Goal: find the share of S replaced by Te at which Cu3SbS4 (I-42m) has a mean nearest-neighbour distance of 2.350 Å within 0.010 Å, using r2SCAN calculations in VASP. Runs are possible only at 0, 25, 50, 75 and 100 %.

With 75 % as the starting point, the value is 2.416 Å. That is too high, and one run does not show which way to go, so a second run follows at 100 %. It gives 2.596 Å. On the other side, at 50 %, the value is 2.378 Å, after the last step went the wrong way. Still short of the target, so the search continues to 25 %: 2.344 Å. This falls within the tolerance, so the search for 2.350 Å ends with four runs. By interpolation, the setting for exactly 2.350 Å is roughly 29.4 %.